The biaxial strain in the (111) plane at which the maximum zone-centre phonon frequency without LO shift of NbRh3 (Cu3Au type) reaches 281 cm⁻¹, within 4 cm⁻¹, was determined by calculations with HSE06 in the unnamed plane-wave code. The settings at which runs are possible are limited to -3, -2, -1 and 0 %.

A value of 234 cm⁻¹ was obtained from the first run, at 0 %. Since the first run already used an extreme setting and its value came out too low, the search could only continue in one direction. The next run was made at -1 %, which gave 252 cm⁻¹. The last two runs, joined by a straight line, reach the target at about -2.6 %. The run at -3 %, the nearest available setting, gave 288 cm⁻¹. As the target is bracketed by the runs at -3 % and -1 %, a run at -2 %, between them, followed and gave 270 cm⁻¹. The search ended without a suitable setting. The results for -3 % and -2 %, which are neighbours among the available settings, enclose the target of 281 cm⁻¹, yet both lie outside the tolerance. -3 % comes closest, at 288 cm⁻¹, and linear interpolation between the two gives about -2.6 % for the target.